Which of 9 crystals of four elements has an elastic constant C11 of 177 GPa, within 10 GPa? The elastic constant C11 is calculated with SevenNet-l3i5 in SevenNet 0.13.0, one candidate at a time.

The following table lists the volume per atom of the candidates. All values come from earlier calculations.

| candidate | volume per atom (Å³) |
|---|---|
| Ba2ScTiO6 (Fm-3m) | 13.997 |
| Hf4CrCN4 (R3m) | 11.362 |
| TaNbVC3 (P3m1) | 10.676 |
| CaTaNO2 (P4/mmm) | 13.083 |
| LiTa2AgO6 (R3) | 11.889 |
| GePbSeS (P4/mmm) | 25.455 |
| Ni2Pt2SiGe (P3m1) | 14.285 |
| CsLaIrO4 (I4mm) | 15.489 |
| Cd2Hg2SeS3 (P3m1) | 27.625 |

For crystals of four elements, a larger volume per atom mostly goes with a lower elastic constant C11. The search uses this trend to pick candidates.

The search begins with Ni2Pt2SiGe, which gives an elastic constant C11 of 254 GPa. Since the result is too high, CsLaIrO4 comes next. Its volume per atom of 15.489 Å³ is larger. The calculation gives 172 GPa. The crystal matches the target within the tolerance. The search ends.